Controlling the density of SnTe (rock salt) with the pressure: a worked exercise

Our target is a density of 8.37 g/cm³ for SnTe (rock salt), with a tolerance of 0.10 g/cm³. The quantity to vary is the pressure. Calculations are done with r2SCAN in the unnamed code. Only the settings -2, -1, 0, 0.9, 2.1, 9, 15, 22.5 and 30 GPa are available for the calculations.

At 0 GPa, the calculation gives 6.33 g/cm³. Physics helps here: pressure raises the density. The current value is too low. So we move to 2.1 GPa. Its result is 6.61 g/cm³.

We draw a straight line through the last two results. It meets the target near 15.30 GPa. We run at 15 GPa, the closest setting, and get 7.84 g/cm³. From the last two points, a straight line predicts the target at roughly 20.56 GPa. We choose 22.5 GPa, which is closest. The result is 8.38 g/cm³. The result agrees with the target 8.37 g/cm³ within the tolerance. We stop after four runs.